### Screening crystals that contain bromine by longitudinal speed of sound

Among 12 crystals that contain bromine, we look for one with a longitudinal speed of sound of 3.1 km/s within 0.1 km/s, calculating the longitudinal speed of sound with PBEsol in VASP 6.6.1 for one candidate at a time. Each candidate comes with a known mean atomic mass, collected in the table below.

\begin{tabular}{lr}
\hline
candidate & mean atomic mass (u) \\
\hline
Cs2SnBr5Cl (I4mm) & 91 \\
Rb2TeBr6 (Fm-3m) & 86 \\
PbBr2 (fluorite) & 122 \\
K4HBr3 (Pm-3m) & 50 \\
Sr2PBr (R-3m) & 72 \\
RbGe2AsBr2 (P-6m2) & 78 \\
BaBr2 (Pnma) & 99 \\
CsGeBr3 (R3m) & 89 \\
KLi3Br4 (Pm-3m) & 47 \\
Cs2TeBr5Cl (I4mm) & 92 \\
InBr (Cmcm) & 97 \\
CuAgBr2 (P-4m2) & 83 \\
\hline
\end{tabular}

Earlier results establish a rule that holds for crystals that contain bromine: as the mean atomic mass rises, the longitudinal speed of sound mostly falls. This rule steers the search.

The first candidate is BaBr2, and its longitudinal speed of sound comes out as 2.9 km/s. The value falls short of the target, so we move to Cs2SnBr5Cl, whose mean atomic mass of 91 u is lower. It gives 2.1 km/s. With Cs2SnBr5Cl, the search moves away from the target instead of toward it, so the mean atomic mass is not the only factor. We continue with K4HBr3, whose mean atomic mass is lower at 50 u, because the last result is too low. This yields 3.3 km/s. To bring the result down, we take a crystal with a higher mean atomic mass, namely Sr2PBr at 72 u. Its result is 4.0 km/s. The rule of thumb fails for Sr2PBr, whose result moves away from the target. Other factors besides the mean atomic mass play a part. Since the result is too high, the next candidate has a higher mean atomic mass. We choose CsGeBr3 (89 u) and obtain 2.7 km/s. From a linear estimate through the last two results, the target lies at a mean atomic mass of about 84 u. The closest remaining crystal, CuAgBr2 (83 u), gives 3.1 km/s. This gives 3.1 km/s for CuAgBr2, close enough to 3.1 km/s, and six runs complete the search.